This search aims to identify, among 11 films with (0001) faces, one whose surface energy equals 0.72 J/m² within 0.08 J/m². The surface energy of each candidate is computed individually with rigid-ion Morse in LAMMPS 22 Jul 2025.

Values of the mean nearest-neighbour distance from earlier calculations are available for all candidates and are collected below.

```
candidate       crystal structure    film  mean nearest-neighbour distance (Å)
MgO(0001)                P6_3/mmc  12.7 Å                                 2.02
TiCoO3(0001)                  R-3   9.3 Å                                 1.93
Sc2O3(0001)                  R-3c   7.2 Å                                 2.01
TiZnO3(0001)                  R-3  18.8 Å                                 1.92
Al2O3(0001)                  R-3c  13.0 Å                                 1.77
Li2MnO2(0001)               P-3m1  15.7 Å                                 2.03
MgGeO3(0001)                  R-3   9.2 Å                                 1.88
MgSiO3(0001)                  R-3  18.3 Å                                 1.77
Gd2O3(0001)                 P-3m1   6.0 Å                                 2.32
Ti3Zn2O8(0001)               R-3m  14.1 Å                                 1.95
TiNiO3(0001)                  R-3   4.6 Å                                 1.78
```

In earlier results for films with (0001) faces, the mean nearest-neighbour distances and surface energies mostly move in opposite directions: a larger mean nearest-neighbour distance goes with a lower surface energy. The search draws on this. The first calculation concerns MgGeO3(0001). Its surface energy comes out at 1.23 J/m². The result lies above the target. Moving to a larger mean nearest-neighbour distance, the next candidate is Ti3Zn2O8(0001) (1.95 Å), which gives 0.69 J/m². The result matches the target of 0.72 J/m² within the tolerance, so this crystal is the one sought, found after two runs.